### Locating the biaxial strain in the (001) plane at which Sc3InN4 (Pmm2) attains a prescribed volume per atom

This section follows a search for the biaxial strain in the (001) plane that gives Sc3InN4 (Pmm2) a volume per atom of 14.25 Å³, within 0.02 Å³, the volume per atom being calculated with PBE in the unnamed code. It should be kept in mind that the available settings are restricted to 0, +1, +2 and +3 %, and no calculation can be performed between or beyond them.

The first run, at 0 %, gives 13.92 Å³.

It is known that stretching a crystal usually gives it more volume. With the current value too low, this fixes the side on which the search must continue, and the run with +2 % returned 14.15 Å³.

The last two runs, joined by a straight line, suggest that the target is reached at about +2.9 %. We therefore take +3 %, the nearest setting, and obtain 14.26 Å³.

This meets the target: at +3 % the result is 14.26 Å³, after three runs in all.